A screen of crystals that contain germanium by minimum direct gap

Among 11 crystals that contain germanium, one was sought with a minimum direct gap of 6.586 eV, within 0.200 eV. The G0W0@PBE calculations, run in VASP, took one candidate at a time. The calculations started from structures that had already been relaxed with r2SCAN+rVV10.

For each candidate, the mean atomic mass was known beforehand:

\begin{tabular}{lr}
\hline
candidate & mean atomic mass (u) \\
\hline
Ge3SnTeSe3 (Pm) & 88 \\
GeS (Pnma) & 52 \\
Ge4Se3S (Pm) & 70 \\
Ge2TeSe (P2\_1/m) & 88 \\
Ge2OF2 (C2/m) & 40 \\
ScGeBi3Se7 (P3m1) & 108 \\
Ge4TeSe3 (Pm) & 82 \\
Ge2SeS (Pmn2\_1) & 64 \\
GeICl (Pnma) & 78 \\
GeSnO2 (P4mm) & 56 \\
GeF2 (P2\_12\_12\_1) & 37 \\
\hline
\end{tabular}

The choice of candidates drew on a pattern seen earlier in crystals that contain germanium: where the mean atomic mass was higher, the minimum direct gap was mostly smaller.

1. First came GeICl, and its minimum direct gap turned out to be 3.589 eV.
2. The result fell short, so a crystal with a lower mean atomic mass came next. Ge2OF2, at 40 u, gave 4.888 eV.
3. Since the value was below the target, GeF2 was tried next, with a lower mean atomic mass of 37 u. The result was 6.489 eV.

With that result, the search had found its crystal after three runs.